# Bi2SeO2 (I4/mmm): search over share of Bi replaced by Sc for a target lattice parameter b

Goal: a lattice parameter b of 5.489 Å (within 0.020 Å) for Bi2SeO2 (I4/mmm), to be reached by adjusting the share of Bi replaced by Sc. All runs used MACE-MPA-0 in MACE 0.3.16. Runs were possible only at 0, 25, 50, 75 and 100 %.

Started at 100 %. Result: 5.107 Å. The first run had used a setting at one end of the range, and its result was too low. Only settings on one side were left, so 75 % came next. It gave 5.247 Å.

Fitting a straight line to the last two runs gave about 32 %. The closest setting on hand, 25 %, was run next and gave 5.487 Å. This result was close enough to the target of 5.489 Å, within the tolerance, and the search was finished.